The task is to find the biaxial strain in the (001) plane at which SnO2 (rutile) has a minimum optical phonon frequency of 120.3 cm⁻¹. A deviation of 1.0 cm⁻¹ is allowed. Each run is a calculation with PBEsol, done in GPAW 26.7.0. Calculations are available only at -1, 0, +1 and +2 %.

Start with -1 %. The calculation returns 93.2 cm⁻¹. Since the first run sits at the end of the range and gives a value that is too low, only one direction is open. We try +1 %. This gives 112.7 cm⁻¹. A linear estimate from the last two runs gives about +1.8 %. The nearest available setting is +2 %. There we get 120.5 cm⁻¹. That is within the tolerance, and no further run is needed.

The table below lists all runs described above, in the order in which they were made.

| strain (%) | min. optical phonon at Γ (cm⁻¹) |
|---|---|
| -1 | 93.2 |
| 1 | 112.7 |
| 2 | 120.5 |